Using PBEsol in VASP, candidates from 11 crystals of two elements are calculated one after the other until one has a transverse speed of sound within 0.080 km/s of 1.415 km/s. From earlier runs, the mean nearest-neighbour distance of each candidate is as follows.

\begin{tabular}{lr}
\hline
candidate & mean nearest-neighbour distance (Å) \\
\hline
Cd3Pb (Cu3Au type) & 3.226 \\
PbTe (rock salt) & 3.221 \\
PdSi (Pnma) & 2.430 \\
InCl (Cmcm) & 2.828 \\
MgTe (zinc blende) & 2.789 \\
Ta3Au (Pm-3n) & 2.665 \\
SrBr2 (fluorite) & 3.166 \\
ScAs (rock salt) & 2.708 \\
ZrAl2 (P6/mmm) & 2.691 \\
InSb (Cmcm) & 2.994 \\
V3W (Fm-3m) & 2.606 \\
\hline
\end{tabular}

Guiding the choice: in earlier results for crystals of two elements, those with a larger mean nearest-neighbour distance mostly had a lower transverse speed of sound. The search starts with PdSi, whose transverse speed of sound comes out at 2.959 km/s. Too high. Next is InCl, which has a larger mean nearest-neighbour distance (2.828 Å), giving 1.362 km/s. Found it. This crystal meets the tolerance after two runs.